Calculations with PBEsol in VASP were performed for one candidate at a time, to identify which of 11 films that contain tantalum has an electron affinity of 5.12 eV within 0.10 eV.

The candidates and their band gaps, as obtained in earlier calculations, are as follows.

```
candidate       crystal structure                    film  band gap (eV)
YTaO4(010)                 P2_1/c                   9.9 Å            3.6
Ta2ZnO6(001)             P4_2/mnm                   9.2 Å            2.8
TaAlO4(100)                  C2/m                  11.6 Å            3.9
TaSi3C4(11-20)               P3m1                   6.3 Å            0.4
TaPO5(100)                      –  10 Å, O at the surface            2.5
TaVCdO6(010)                   Cm                   3.7 Å            2.7
LuTaO4(010)                  P2/c                   5.4 Å            4.6
Ba2TaBiO6(010)               C2/m                   6.0 Å            2.9
LaTaSi2O8(100)              I-4m2                   6.9 Å            3.2
LiLa2TaO6(010)             P2_1/c                   5.8 Å            3.4
TaInO4(001)                  P2/c                   7.8 Å            2.6
```

Within films that contain tantalum, earlier results link a larger band gap to a smaller electron affinity in most cases. The candidates were chosen on this basis.

The first candidate is LuTaO4(010), with an electron affinity of 3.17 eV.

The result is too low. The next candidate, TaInO4(001), has a smaller band gap (2.6 eV) and gives 4.04 eV.

The value lies below the target. TaPO5(100), whose band gap is smaller at 2.5 eV, was calculated next and gives 5.09 eV.

This crystal meets the criterion, and the search stops here.